The search covers 11 crystals that contain magnesium. The goal is an effective electron mass of 0.418 mₑ within 0.006 mₑ, calculated for each candidate in turn with PBE in FLEUR. A separate LDA relaxation fixed the crystal structures before this step. The following table shows, for each candidate, the minimum direct gap that earlier calculations report.

```
candidate         minimum direct gap (eV)
MgZnGe2O6 (R3)                       3.40
Mg5ZnO6 (P-3m1)                      3.79
Mg4HgO5 (Immm)                       1.77
Mg2ZnO3 (P-3m1)                      3.49
Mg2SiGeO6 (R3)                       5.17
KMgSb (P4/nmm)                       1.36
CaMg4O5 (Immm)                       4.53
Li6MgCl8 (Fm-3m)                     6.42
MgZnF4 (Cmmm)                        5.24
Mg4ZnO5 (Immm)                       3.88
MgHgS2 (R3m)                         0.85
```

For crystals that contain magnesium, previous calculations show that minimum direct gap and effective electron mass mostly rise together. A larger minimum direct gap thus points to a larger effective electron mass, and we choose accordingly.

1. You start with MgHgS2, which gives 0.119 mₑ.
2. To raise the value, you take MgZnF4, with a larger minimum direct gap (5.24 eV), and obtain 0.507 mₑ.
3. The last two points suggest, on a straight line, a minimum direct gap of roughly 4.23 eV. Among the remaining crystals CaMg4O5 is closest, at 4.53 eV. Its result is 0.364 mₑ.
4. A straight line through the two latest results reaches the target at a minimum direct gap of about 4.80 eV. The best match left is Mg2SiGeO6 (5.17 eV), and it yields 0.422 mₑ.

That matches the target of 0.418 mₑ, and the search ends after four runs.